## How to tune the lattice parameter c of FeCo9 (Amm2) through the pressure

For FeCo9 (Amm2), we want to find the pressure at which the lattice parameter c comes to 21.6370 Å, within 0.0100 Å. We answer this with calculations using EAM in LAMMPS. We cannot choose any setting we like here. The only ones we can run are 0, 1.5, 3 and 6 GPa.

The search starts at 0 GPa, where the result is 21.7638 Å. At this point the result is too high. Here a basic fact helps us: pressure usually shortens the lattice parameters. Following it, we choose 1.5 GPa for the next run and obtain 21.6961 Å. A straight line through the last two runs reaches the target at about 2.8 GPa. The nearest setting available is 3 GPa, and it gives 21.6308 Å. This is close enough to the target of 21.6370 Å, so the search ends after three runs.